Using VASP with PBE, we look for the strain along [0001] under uniaxial stress at which the transverse strain of TaV2MoO6 (R3) comes to -0.22 %, to within 0.04 %. At settings other than -1, -0.5, +0.5 and +1 %, no runs can be done.

At -0.5 %, the first run gives 0.22 %. So far the result is too high. Because a crystal that is stretched in one direction usually shrinks across it, the search turns to +0.5 %. The run there gives -0.23 %. This falls within the tolerance, so the search for -0.22 % ends with two runs. Between the runs, an interpolation places exactly -0.22 % at about +0.478 %.